Problem: find the pressure for which the density of states near the Fermi level of Cs2MnAuCl6 (P-3m1) is 0.421 states/eV per atom, within 0.010 states/eV per atom. Method: calculations with PBE, carried out in GPAW. Calculations can only be carried out at the following settings: 0, 2, 4, 6 and 8 GPa.

Starting at 8 GPa, we obtain 0.303 states/eV per atom. Next comes 4 GPa, which gives 0.372 states/eV per atom. It is chosen because the first run, made at the extreme setting, gave a value that was too low, so only settings on the opposite side are left to try. From a straight line through the two latest points, the target should be near 1.2 GPa. At 2 GPa, the nearest possible setting, we get 0.428 states/eV per atom. No more runs are needed, since this result is within the tolerance of the target.